The pressure that gives YNbO4 (P-4m2) a chosen density

Runs with PBEsol in GPAW determine the pressure at which YNbO4 (P-4m2) has a density of 6.22 g/cm³, within 0.03 g/cm³. Runs are possible at 0, 5, 10, 15 and 20 GPa only.

At 0 GPa, the first calculation gives 6.07 g/cm³. The value so far is too low. Since pressure raises the density, the search moves to 10 GPa, which gives 6.38 g/cm³. The last two runs, joined by a straight line, point to about 4.8 GPa. The search takes 5 GPa, the nearest available, and obtains 6.24 g/cm³. This lies within the tolerance, so the search stops here.